### A target minimum optical phonon frequency among crystals of space group Imm2

We have 12 crystals of space group Imm2 and want the one whose minimum optical phonon frequency is 61.8 cm⁻¹, give or take 5.0 cm⁻¹. Using PET-OMAD-S in UPET 0.3.1, we compute the minimum optical phonon frequency candidate by candidate.

Earlier calculations give us the bulk modulus of every candidate, listed below.

| candidate | bulk modulus (GPa) |
|---|---|
| ZnCd2S3 | 65 |
| Ga3Sb2P | 56 |
| GeSn2Pb2 | 37 |
| NbW2Mo | 250 |
| B3SbAsP | 131 |
| Ga3SbAsP | 63 |
| In5Sb3As2 | 46 |
| Cd2HgSeS2 | 56 |
| Si3GeC2 | 152 |
| BiSb3Te5Se | 47 |
| TaNbSbAs | 155 |
| Al2GaAs2N | 86 |

Earlier results give a guide for crystals of space group Imm2: when the bulk modulus is higher, the minimum optical phonon frequency is mostly higher as well. The first candidate, TaNbSbAs, comes out at 112.9 cm⁻¹. That is too high, so next we take a crystal with a lower bulk modulus: Al2GaAs2N, whose bulk modulus is 86 GPa. It gives 90.6 cm⁻¹. Above the target, so we choose Ga3Sb2P, whose bulk modulus of 56 GPa is lower, and obtain 55.7 cm⁻¹. The last two results, joined by a straight line, suggest a bulk modulus of about 61 GPa. Nearest among the rest is Ga3SbAsP with 63 GPa, and it comes out at 62.2 cm⁻¹. This crystal meets the target, and we stop after four runs.